Target: mean nearest-neighbour distance of Ni3IrSi4 (Pm) equal to 2.3019 Å ± 0.0005 Å, varying the biaxial strain in the (010) plane. Method: PBEsol, run in VASP 6.6.1. Calculations are available only at the following settings: -1.5, -0.75, 0, +0.75 and +1.5 %.

The search begins at −0.75 %, where the value obtained is 2.2991 Å. Present result: too low. Relevant relation: stretching a crystal usually moves its atoms apart. Next setting: +0.75 %. Result at +0.75 %: 2.3040 Å. A straight line through the last two runs reaches the target at about +0.11 %. The nearest available setting is 0 %, which gives 2.3019 Å. The deviation from 2.3019 Å is within the tolerance. The search is complete after three runs.